A target mean nearest-neighbour distance among crystals of four elements

Among 8 crystals of four elements, a crystal with a mean nearest-neighbour distance of 1.890 Å within 0.020 Å is sought. The mean nearest-neighbour distance is calculated for one candidate at a time, with PBEsol in VASP 6.6.1.

The table below lists the known mean atomic mass of each candidate.

| candidate | structure | mean atomic mass (u) |
|---|---|---|
| YIn4Sb3N8 | P3m1 | 64.10 |
| Cd4SiSnO8 | P2/m | 51.74 |
| Ni3CuSn2Bi | Cm | 98.00 |
| Na6B2Se5S | P1 | 41.89 |
| ZnIn2SnO6 | R3 | 50.97 |
| Cs2CaV4O12 | P4/mmm | 36.93 |
| LiAgCS3 | Cc | 37.17 |
| CoCu2Ag3Sn6 | P-3m1 | 101.82 |

Among crystals of four elements, a higher mean atomic mass has mostly gone with a larger mean nearest-neighbour distance in earlier results. The choice of candidate is guided by this.

A value of 1.954 Å is calculated for the first candidate, LiAgCS3. With the result too high, Cs2CaV4O12 is calculated next, as its mean atomic mass of 36.93 u is lower. The value obtained is 1.881 Å. The crystal sought is thereby found, and no further candidates are examined.